The task is to find the biaxial strain in the (11-20) plane at which the mean nearest-neighbour distance of W4Mo3N7 (P-6m2) reaches 2.1759 Å, within 0.0020 Å. Calculations with r2SCAN in VASP answer it. The search is limited to -2.4, -1.2, 0, +1.2 and +2.4 %. Runs cannot be made at any other setting.

The opening run uses 0 %. It yields 2.1714 Å. So far the result is too low. Since stretching a crystal usually moves its atoms apart, the search moves to +2.4 %. That run gives 2.1817 Å. The last two runs define a straight line. It meets the target near +1.0 %. The run is made at +1.2 %, the nearest setting, and gives 2.1768 Å. That is close enough to 2.1759 Å. No further runs are needed.